The question here is which of 12 films that contain sodium has an ionisation energy of 4.167 eV, within 0.100 eV. The ionisation energy is calculated with r2SCAN in VASP 6.6.1, one candidate at a time. The table below lists the band gap of each candidate, taken from earlier calculations.

```
candidate	crystal structure	film	band gap (eV)
NaMgSb(001)	P4/nmm	7.6 Å	1.8
KNa2AsO4(100)	I-42m	8.6 Å	3.9
NaCoO2(11-20)	R-3m	8.7 Å	0.5
Na5LiC6(010)	Imm2	18.2 Å	3.6
NaAlGe(100)	P4/nmm	8.3 Å	0.2
NaH(001)	rock salt	21.5 Å	3.8
NaBeAs(11-20)	P6_3/mmc	7.6 Å	2.1
NaLuS2(11-20)	R-3m	7.7 Å	3.0
NaBiO3(11-20)	R-3	5.6 Å	1.4
NaCrSe2(11-20)	R-3m	7.3 Å	0.4
NaBrO3(001)	P2_13	13.3 Å	5.0
NaYbS2(11-20)	R-3m	7.7 Å	3.0
```

Earlier results help here. Among films that contain sodium, those whose band gap is larger mostly have an ionisation energy that is higher, and this guides the choice.

The first candidate is NaBiO3(11-20), and its ionisation energy comes out as 6.901 eV. Being above the target, this points to a smaller band gap, so we try NaAlGe(100) at 0.2 eV. It yields 3.318 eV. From a linear estimate based on the last two candidates, a band gap of about 0.5 eV should meet the target. The nearest remaining crystal is NaCoO2(11-20), with 0.5 eV, and its result is 3.683 eV. A search of this kind can end without a result, and this one did. The rule that steered the search, together with the values already obtained, places the wanted band gap between 0.5 eV and 1.4 eV. None of the remaining candidates lies in that interval, and the closest result, 3.683 eV, belonged to NaCoO2(11-20).